Finding the share of Ag replaced by Cu that gives InNi2Ag (P-6m2) a chosen mean nearest-neighbour distance

Here we search for one setting. What share of Ag replaced by Cu brings the mean nearest-neighbour distance of InNi2Ag (P-6m2) to 2.51 Å? We accept any result within 0.01 Å. The runs use UPET 0.3.1 with PET-OMat-S. Our choice is limited to 0, 33.3, 66.7 and 100 %. Any other setting is outside what we can compute.

The first run is at 0 %. It gives 2.60 Å. We started at the extreme setting. The value was too high. So we can only move in one direction, and 66.7 % comes next. It gives 2.54 Å. The last step went the right way, but not far enough. So we go further, to 100 %. It gives 2.51 Å. That is within the tolerance, so the search ends.